Crystals of space group Cmmm: search by formation energy

Target: a formation energy of −2.693 eV/atom ± 0.100 eV/atom, among 16 crystals of space group Cmmm. Each formation energy is calculated individually with PBEsol in the unnamed plane-wave code. For all candidates, the mean atomic mass is known in advance:

```
candidate  mean atomic mass (u)
TaIrO4                       73
TiTa2NbO8                    53
TiNbV2O8                     31
CoMo7                        91
AlWS4                        57
AgAu3                       175
Pb6Te4SeS                   155
ZnCu3O4                      40
Al14NiPt                     39
ZrAlInNi2                    70
MnCoF4                       32
Ti3PbO8                      40
Fe6Co5Ni                     57
In3Pb                       138
TiTa3                       148
NbW                         138
```

In earlier results for crystals of space group Cmmm, the formation energy is mostly higher where the mean atomic mass is higher. The search relies on this within these crystals.

The search begins with Fe6Co5Ni, whose formation energy is −0.003 eV/atom.

Since the value is too high, we choose TiNbV2O8, whose mean atomic mass is lower at 31 u. The result is −2.657 eV/atom.

This crystal matches the target of −2.693 eV/atom, and the search ends after two runs.